At which biaxial strain in the (001) plane does the density of Sc2Se3 (Pnma) come to 5.218 g/cm³, within 0.020 g/cm³? We find out with PBEsol in the unnamed code. The runs exist for 0, +1.5, +3 and +4.5 %, and for no other settings.

Run one uses 0 % and yields 5.333 g/cm³. Physics points the way here: stretching a crystal usually lowers its density. With the value too high, we pick +3 %. The result is 5.168 g/cm³. Fit a straight line to the last two points. It predicts the target at about +2.1 %. At +1.5 %, the nearest setting, we obtain 5.249 g/cm³. The search ends without a match. Results for +1.5 % and +3 % bracket the target of 5.218 g/cm³, but both miss the tolerance. We report +1.5 % as the closest, at 5.249 g/cm³. Linear interpolation puts the target near +2.1 %.

Read the table from top to bottom to follow the runs as they happened.

```
strain (%)  density (g/cm³)
0                     5.333
3                     5.168
1.5                   5.249
```